We sought which of 14 crystals of three elements has a maximum zone-centre phonon frequency without LO shift of 308 cm⁻¹, within 20 cm⁻¹, calculating the maximum zone-centre phonon frequency without LO shift one candidate at a time with PBEsol in the unnamed plane-wave code.

The following table collects the mean nearest-neighbour distances of the candidates, which are known from earlier calculations.

| candidate | structure | mean nearest-neighbour distance (Å) |
|---|---|---|
| Al2In3As5 | I-4m2 | 2.5481 |
| AlCu5Hg2 | I4/mmm | 2.5570 |
| GaIn3N4 | R3m | 2.0729 |
| ZnPbSe2 | R-3m | 2.7667 |
| YWO4 | Cmmm | 1.9950 |
| La3GaO | Pm-3m | 2.6750 |
| LuAgS2 | I4_1/amd | 2.6546 |
| Ca2In2O5 | C2/c | 2.1463 |
| MgCu3O4 | P4/mmm | 2.0808 |
| MnAg2N2 | P-3m1 | 2.1641 |
| TaNbB2 | P-6m2 | 2.2077 |
| AlCu2Sn3 | Fmm2 | 2.7390 |
| CuRuMo2 | P4mm | 2.6138 |
| GdPtSb | half-Heusler | 2.8449 |

In earlier results for crystals of three elements, crystals with a larger mean nearest-neighbour distance mostly had a lower maximum zone-centre phonon frequency without LO shift, which guides the selection here. The search starts with MnAg2N2, which yields a maximum zone-centre phonon frequency without LO shift of 560 cm⁻¹. With the result above the target, we turned to Al2In3As5, whose mean nearest-neighbour distance of 2.5481 Å is larger, and found 353 cm⁻¹. On a linear estimate from the two most recent results, the target corresponds to a mean nearest-neighbour distance near 2.6316 Å. The closest remaining candidate is CuRuMo2, at 2.6138 Å. Its result is 232 cm⁻¹. On a linear estimate, the target should be met at a mean nearest-neighbour distance near 2.5725 Å. AlCu5Hg2, with a mean nearest-neighbour distance of 2.5570 Å, is the nearest of the remaining crystals and gives 299 cm⁻¹. Since this lies within the tolerance, this crystal is the one that was looked for, and four runs were needed in all.